Suppose we want the mean nearest-neighbour distance of ZrTaWC3 (P-3m1) to be 2.2145 Å, give or take 0.0010 Å. What strain along [1-100] under uniaxial stress is needed? Calculations with PBEsol, using VASP 6.6.1, will tell us. You cannot pick any setting you like, though. A run can be carried out at -2.4, -1.6, -0.8 and 0 % only.

We begin at 0 %, which gives 2.2218 Å. At the moment the value is too high. It helps to recall that stretching a crystal usually moves its atoms apart. Following this, we choose -1.6 %, and the result is 2.2080 Å. Using a linear estimate based on the last two runs, the target should lie at about -0.85 %. We try -0.8 %, the nearest available setting, which gives 2.2148 Å. This is within the tolerance, so the search ends here.